Among 12 crystals of space group F-43m, one with a density of 2.6 g/cm³, within 0.2 g/cm³, was to be found. Candidates were calculated one at a time with PBE in Quantum ESPRESSO 7.5. Below, each candidate is given with its mean atomic mass, which was known in advance.

```
candidate,mean atomic mass (u)
KAgSiF6,32
GeCO4,25
HfMnFe4O8,42
VFeCoGe,60
Be5Pd,25
Be5Pt,40
Ga8AsP7,53
InAgIr4O8,80
SrZrHfPbO6,66
Li2CuGe,38
MgCdCo4O8,36
RbSrLaTeO6,54
```

Earlier results for crystals of space group F-43m show that those with a higher mean atomic mass mostly have a higher density, and this was used to guide the choice of candidates.

A value of 4.7 g/cm³ was obtained for Li2CuGe, the first candidate. To bring the result down, GeCO4 was taken next, as its mean atomic mass of 25 u is lower. It gave 2.7 g/cm³. This agrees with the target of 2.6 g/cm³ within the tolerance, and the search was concluded with this crystal. In total, two runs were made.